# Target effective hole mass in crystals of space group P3m1

We look for an effective hole mass of 0.62 mₑ, within 0.02 mₑ, among 13 crystals of space group P3m1. Each candidate gets its own PBE+D3(BJ) calculation in CP2K. For each candidate, the minimum direct gap is known from earlier calculations. The table shows these values.

| candidate | minimum direct gap (eV) |
|---|---|
| Ga8Se7S | 0.7 |
| MgPb5Te3Se3 | 1.1 |
| Si4SnC5 | 2.7 |
| GaInSeS | 0.5 |
| Al3AsP2 | 2.4 |
| Al2SbAs | 0.3 |
| ZnCd2HgS4 | 0.6 |
| Ga2AsP | 0.8 |
| GaIn3TeSe3 | 0.3 |
| Zn3SeS2 | 1.5 |
| Sn5Se2S8 | 1.1 |
| HgPbSe2 | 0.7 |
| LaAlTe3 | 0.4 |

The choice is guided by earlier results. For crystals of space group P3m1, a larger minimum direct gap mostly means a larger effective hole mass. The search begins with Ga8Se7S. The result is 0.22 mₑ. Since the result is too low, the next choice is Al3AsP2, with a larger minimum direct gap of 2.4 eV. The calculation gives 0.32 mₑ. This is too low. The next candidate should have a larger minimum direct gap. Si4SnC5, at 2.7 eV, gives 0.61 mₑ. This is within the tolerance. The search is complete.